This search aimed to find, among 14 crystals of three elements, one whose density came within 0.2 g/cm³ of 5.4 g/cm³. Each candidate was calculated in turn with PBEsol using SIESTA 5.4.2. Each candidate's mean atomic mass was available in advance and is shown in the table below.

```
candidate              mean atomic mass (u)
SrMgSi (P4/nmm)                       46.67
Sr2Ti2O5 (P4/mmm)                     39.00
ZnSn4Se5 (I4/mmm)                     93.51
KCoF3 (P4/mmm)                        31.01
SnPb3Te4 (Pm-3m)                     156.34
Cr2CuO3 (C2/m)                        35.92
BiOF (R-3m)                           81.33
MgHgO2 (P3m1)                         64.22
TiTaAl2 (I4/mmm)                      70.70
LuNbO4 (P-4m2)                        55.31
TiNiSi (half-Heusler)                 44.88
MnCdTe2 (P-4m2)                      105.64
FeNiPt2 (P3m1)                       126.17
CaAl2Si2 (P-3m1)                      30.04
```

Among crystals of three elements, earlier results had shown that a higher mean atomic mass was mostly accompanied by a higher density. I used this to choose the next candidate.

The calculation for SnPb3Te4, the first candidate, gave 7.8 g/cm³. Since the result was too high, the next candidate was chosen with a lower mean atomic mass. This was FeNiPt2 (126.17 u), which gave 15.8 g/cm³. Contrary to the rule of thumb, FeNiPt2 moved the result away from the target. The mean atomic mass evidently did not decide the outcome on its own, and the search went on. To bring the value down, the search moved to a lower mean atomic mass: CaAl2Si2, with 30.04 u, gave 2.4 g/cm³. Based on a linear estimate from the last two results, the target corresponded to a mean atomic mass of about 51.56 u. Next came LuNbO4, the nearest remaining candidate (55.31 u), which gave 8.3 g/cm³. A straight line through the last two results gave about 42.89 u for the mean atomic mass at the target. The candidate left closest to this was TiNiSi, at 44.88 u, and it gave 5.3 g/cm³. This crystal met the target within the tolerance, which concluded the search after five runs.